## CO2 (rutile): maximum zone-centre phonon frequency without LO shift against pressure

We search for the pressure that brings the maximum zone-centre phonon frequency without LO shift of CO2 (rutile) to 2442.95 cm⁻¹. The tolerance is 0.60 cm⁻¹. All runs use HSE06+D3 in VASP 6.6.1. Calculations can be done for 0, 1, 2 and 4 GPa and for no other setting.

The first run, at 0 GPa, gives 2431.29 cm⁻¹. The first run sat at the edge of the available settings. Its value came out too low. All remaining candidates lie on one side, and 1 GPa is next. It yields 2433.70 cm⁻¹. Drawing a straight line through the last two results gives about 4.8 GPa. The nearest setting we can use is 4 GPa. There the value is 2442.59 cm⁻¹. The result lies within the tolerance. No further runs are needed.